We look for a crystal among 10 crystals that contain phosphorus whose band gap is 3.2 eV, to within 0.2 eV. Each candidate is calculated in turn, using HSE06@PBE in GPAW. The crystal structures were relaxed beforehand with PBE. The following table gives the mean atomic mass of all candidates. These values were available before the search.

| candidate | structure | mean atomic mass (u) |
|---|---|---|
| AlGa3P4 | P-4m2 | 45.0 |
| Na3PS4 | P-42_1c | 28.5 |
| Al2Ga2AsP3 | Pm | 45.2 |
| AlGa3P4 | Cm | 45.0 |
| GaInBP3 | Cm | 48.0 |
| GaB2P3 | Cmc2_1 | 30.7 |
| Al4As3PO16 | I-4 | 25.8 |
| PH4F | P6_3mc | 9.0 |
| Ga4SbAsP2 | Pmm2 | 67.2 |
| Ga6AsP4N | P1 | 52.6 |

Among crystals that contain phosphorus, a higher mean atomic mass mostly goes with a smaller band gap. The search uses this rule to choose the next candidate.

We start with Ga6AsP4N. The calculation gives 0.8 eV. The target is higher than this result. A candidate with a lower mean atomic mass is therefore chosen. GaB2P3, at 30.7 u, gives 0.9 eV. The result falls short of the target. So we choose PH4F, whose mean atomic mass is lower at 9.0 u. Its result is 7.2 eV. From a linear estimate through the last two points, the target lies at a mean atomic mass of about 22.8 u. Al4As3PO16, at 25.8 u, comes closest and returns 6.3 eV. The value is above the target. The next candidate needs a higher mean atomic mass. Na3PS4 has 28.5 u and gives 3.3 eV. This is the crystal that was looked for. No further candidates need to be checked.